Which of the crystals that contain manganese has the wanted mean nearest-neighbour distance?

The search covers 11 crystals that contain manganese, looking for a mean nearest-neighbour distance of 2.8740 Å within 0.0300 Å. I calculated the mean nearest-neighbour distance for one candidate at a time, with PBEsol in VASP. The mean atomic mass of every candidate was known beforehand. Here it is:

| candidate | mean atomic mass (u) |
|---|---|
| MnFe6Co (P4/mmm) | 56.12 |
| MnGeTe2 (P4/mmm) | 95.69 |
| Mn9Cu3CN2 (P-3m1) | 48.34 |
| Ba2TiMnO6 (P4/mmm) | 47.35 |
| MnAsO3 (R3m) | 35.57 |
| Mn2CoPdGe2 (P-6m2) | 70.08 |
| MgMnO2 (R-3m) | 27.81 |
| Mn3SnN (Pm-3m) | 59.51 |
| MnPtP (half-Heusler) | 93.66 |
| Mn2FePd3 (Pmmm) | 80.83 |
| MnFeNiPt (P4/mmm) | 91.14 |

Earlier results for crystals that contain manganese show that those with a higher mean atomic mass mostly have a larger mean nearest-neighbour distance. That gives a sensible way to choose which candidate to try.

The search begins with MnPtP. Its mean nearest-neighbour distance is 2.5019 Å.

The value is too low. Going to a higher mean atomic mass leads to MnGeTe2 at 95.69 u, which gives 2.8774 Å.

That is close enough to 2.8740 Å, so the search stops with this crystal.